For WSe2 (P6_3/mmc), the question is which isotropic strain gives a minimum direct gap of 1.48 eV, to within 0.01 eV. It is answered with PBEsol calculations in the unnamed code. The choice of setting is confined to 0, +0.6, +1.2, +1.8, +2.4 and +3 %.

Starting at +1.2 % gives 1.54 eV. This lies above the target, and one point gives no direction. A second run at +0.6 % returns 1.61 eV. By a linear estimate the target lies at about +1.71 %. The nearest setting is +1.8 %, and it returns 1.48 eV. The result is close enough to the target, and no further runs are needed.